The shear strain between [110] and [001] is sought at which the mean nearest-neighbour distance of Si5Ge6Sn (P-4m2) comes to 2.4528 Å (tolerance 0.0007 Å). Method: PBE in GPAW. The search is restricted to the settings 0, +1.12, +2.25 and +3.38 %.

The run at 0 % comes out at 2.4568 Å.

With the extreme setting the value is too high, which leaves settings on one side only. +2.25 % comes next and gives 2.4479 Å.

Drawing a straight line through the last two results gives roughly +1.0 %. The closest setting, +1.12 %, yields 2.4523 Å.

This is within the tolerance of the target, so the search ends.

The table lists every run above in order of execution.

```
strain (%)  mean nearest-neighbour distance (Å)
0                                        2.4568
2.25                                     2.4479
1.12                                     2.4523
```